**Finding the right share of Ir replaced by Ag for a target density of states near the Fermi level in YIr (CsCl type)**

Using revTPSS in VASP, I looked for the share of Ir replaced by Ag at which the density of states near the Fermi level of YIr (CsCl type) equals 0.65 states/eV per atom to within 0.02 states/eV per atom. All structures were first relaxed with PBEsol, and the calculations start from those. Only the following settings could be computed: 0, 33.3, 66.7 and 100 %.

I began with 100 %, which gives 0.83 states/eV per atom. At the edge of the available range, the first setting gives a value above the target. The search is thus restricted to one side. Setting 33.3 % is tried next and yields 0.46 states/eV per atom.

By a straight line through the last two points, the target should lie around 68 %. At 66.7 %, the nearest setting, the result is 0.65 states/eV per atom. That is close enough to the target of 0.65 states/eV per atom, so the search ends after three runs.

For completeness, here are all the runs described above, in the order I made them.

```
share replaced (%)  DOS within 0.4 eV of the Fermi level (states/eV per atom)
100                                                                      0.83
33.3                                                                     0.46
66.7                                                                     0.65
```